The Young's modulus of crystals that contain boron: a screening study

Which of 11 crystals that contain boron has a Young's modulus of 208.4 GPa, within 10.0 GPa? We calculate the Young's modulus with r2SCAN in GPAW, one candidate at a time. For each candidate, the formation energy is available from earlier calculations:

```
candidate         formation energy (eV/atom)
BN (zinc blende)                     -1.3158
BP (zinc blende)                     -0.4795
NbB2 (P6/mmm)                        -0.7572
MoB2 (P6/mmm)                        -0.2735
BP (wurtzite)                        -0.4658
Ga2BP3 (P3m1)                        -0.2584
VB2 (P6/mmm)                         -0.7512
SrB6 (Pm-3m)                         -0.5231
ScB2 (P6/mmm)                        -0.9123
HfB2 (P6/mmm)                        -1.0650
GaBP2 (P-4m2)                        -0.2522
```

Earlier results for crystals that contain boron show that those with a higher formation energy mostly have a lower Young's modulus, and we use this to guide the choice.

HfB2 is the first candidate. Its result is 573.0 GPa. Since the result is above the target, the next candidate should have a higher formation energy. We choose BP (zinc blende) (-0.4795 eV/atom), which gives 388.1 GPa. The result lies above the target, so we pick GaBP2, whose formation energy of -0.2522 eV/atom is higher. Its result is 207.5 GPa. This crystal therefore meets the target of 208.4 GPa, and the search is complete.